### Matching a set Debye temperature within a group of crystals that contain iodine

The task is to find a crystal among 10 crystals that contain iodine whose Debye temperature is 170 K. A deviation of 7 K is allowed. We calculate one candidate after another with PBEsol in the unnamed code.

The mean nearest-neighbour distance of each candidate was calculated earlier. The next table gives these values.

| candidate | structure | mean nearest-neighbour distance (Å) |
|---|---|---|
| Na2HIO | Pnma | 1.891 |
| K2Na2I2O | I4/mmm | 2.583 |
| CsKAg4IBrCl4 | Pm | 2.719 |
| MgHf4ZnI2N6 | I4/mmm | 2.282 |
| In4I2BrCl | Cm | 3.062 |
| KLi3Tl2I3Br3 | Cm | 2.972 |
| Ta2I | C2/m | 2.728 |
| CsAg2I3 | Cmcm | 2.978 |
| AlGaI6O18 | P3 | 1.844 |
| CsRbPb2I6 | Pmn2_1 | 3.285 |

For crystals that contain iodine, earlier results link two properties. A larger mean nearest-neighbour distance mostly comes with a lower Debye temperature. We pick candidates with this in mind. The first calculation is for MgHf4ZnI2N6. It gives 350 K. The result is above the target. The next candidate should have a larger mean nearest-neighbour distance. We take In4I2BrCl, whose mean nearest-neighbour distance is 3.062 Å. It gives 136 K. The last two results give a linear estimate. The target should lie at a mean nearest-neighbour distance of about 2.938 Å. Among those left, KLi3Tl2I3Br3 is closest at 2.972 Å. It yields 142 K. By a straight line through the last two results, we need a mean nearest-neighbour distance of about 2.552 Å. K2Na2I2O has 2.583 Å, the nearest value left. Its result is 172 K. This crystal meets the tolerance. The search ends after four runs.